# Finding the biaxial strain in the (0001) plane that gives Zn2TeS (R3m) its wanted phonon-limited electron mobility at 300 K

The task: find the biaxial strain in the (0001) plane that gives Zn2TeS (R3m) a phonon-limited electron mobility at 300 K of 466.1 cm²/(V s), within 3.0 cm²/(V s). We use PBEsol in Quantum ESPRESSO 7.5. For the mobility, the bands were fitted to HSE06 in VASP, and the electron–phonon couplings come from a GGA in Quantum ESPRESSO. The available runs use 0, +0.75, +1.5 and +2.25 %, and nothing lies in between.

A first run at 0 % returns 489.9 cm²/(V s). The search starts at the end of the available range, but the value there is too high. As a result, every remaining candidate lies on one side, and +0.75 % comes next. It yields 464.2 cm²/(V s). This meets the target of 466.1 cm²/(V s) within the tolerance, after two runs in total. If we interpolate between the runs, we expect exactly 466.1 cm²/(V s) at about +0.695 %.